Worked exercise: from a list of 10 crystals that contain selenium, identify one with a band gap of 1.60 eV, give or take 0.08 eV. The calculations use WC in FLEUR and are done one by one. Before these calculations were made, each structure was relaxed using PBEsol.

The table lists the candidates together with their mean atomic masses, which are already known.

```
candidate          mean atomic mass (u)
Pb6TeSe2S3 (P2/m)                 135.4
Zn2TeSe (P3m1)                     84.3
BaPbSe2 (P4/mmm)                  125.6
CdPbSe2 (R-3m)                    119.4
Ge2SnSe3 (P-3m1)                   83.5
ZnBeSe2 (P3m1)                     58.1
Pb4TeSeS2 (Pm)                    137.4
CaSe (rock salt)                   59.5
Pb2TeSe (R-3m)                    155.2
Na2Li2SeO (R3m)                    25.8
```

Among crystals that contain selenium, a higher mean atomic mass has mostly gone with a smaller band gap in earlier results, and this guides which candidate to try.

Starting with Pb2TeSe, the calculation gives 0.40 eV.

Too low, so a lower mean atomic mass is wanted. We take Ge2SnSe3 (83.5 u), which yields 0.00 eV.

This result for Ge2SnSe3 runs against the rule of thumb, showing that other things besides the mean atomic mass matter. The search continues. To bring the value up, we move to Na2Li2SeO, whose mean atomic mass of 25.8 u is lower. Its result is 1.63 eV.

This is the crystal that meets the target of 1.60 eV, and we stop after three runs.